The goal is a density of 8.0 g/cm³ for ZrPtSe4 (P2/m), give or take 0.1 g/cm³. The question is what pressure gets there. We use PBE+D3(BJ) calculations in VASP to find out. Runs were possible at a fixed set of settings only. These were 0, 1.5, 3 and 6 GPa.

We start at 1.5 GPa. The result is 7.8 g/cm³. The current value is too low. Here the physics helps, since pressure raises the density. The next setting is therefore 6 GPa. It gives 8.4 g/cm³. Fitting a straight line to the last two runs gives about 3.0 GPa. So the next run is at 3 GPa. It gives 8.0 g/cm³. That is within the tolerance, and the search ends.